Calculations with r2SCAN in GPAW 26.7.0 are used to find which of 10 crystals of space group Pmmm reaches a Fermi velocity of 4.16 ×10⁵ m/s, within 0.20 ×10⁵ m/s. We go through the candidates one by one. Earlier calculations give the volume per atom of each candidate. The table below lists these values.

```
candidate  volume per atom (Å³)
CoPdPtW                  14.241
AlNiAgPt                 14.033
TaVW2                    15.820
ZrWSi2                   16.037
Ti2AlCu                  15.037
Ta2SiGe                  16.182
ZrTaSi2                  16.828
TaW2Mo                   16.320
TiTaW2                   16.464
NbCoIrRu                 13.792
```

In earlier results for crystals of space group Pmmm, crystals with a larger volume per atom mostly show a higher Fermi velocity. The choice of candidate follows this trend.

Our first calculation is for Ta2SiGe. The Fermi velocity is 8.49 ×10⁵ m/s. Too high. To bring the value down, we move to a smaller volume per atom. The next candidate is NbCoIrRu with 13.792 Å³, and it gives 4.14 ×10⁵ m/s. That is close enough to 4.16 ×10⁵ m/s, and the search ends with this crystal.